## Which biaxial strain in the (0001) plane gives MgTi4O8 (R-3m) the volume per atom we want

At what biaxial strain in the (0001) plane does the volume per atom of MgTi4O8 (R-3m) come to 11.01 Å³, to within 0.02 Å³? I looked for it with r2SCAN, run in VASP. I can only run it at -1.6, -0.8, 0, +0.8 and +1.6 %.

The first run, at 0 %, gives 11.25 Å³. The current value is too high. The relevant fact here is that stretching a crystal usually gives it more volume. Following it, the next setting is -0.8 %. That run gives 11.13 Å³. From the last two runs, a linear estimate gives about -1.60 %. The closest available choice is -1.6 %. The result there is 11.02 Å³. That is within the tolerance, so the search stops here.